At which pressure does the mean nearest-neighbour distance of Ca3BiN (Pm-3m) come to 2.614 Å, within 0.001 Å? We determine this with AM05 in ABINIT 10.8.3. Calculations are possible at 0, 0.5, 1 and 2 GPa and at no intermediate or further settings.

We start at 0.5 GPa and obtain 2.621 Å.

The value so far is too high. Since pressure usually brings the atoms closer together, the next run moves to 1 GPa, which gives 2.614 Å.

With this value inside the tolerance, no further run is needed.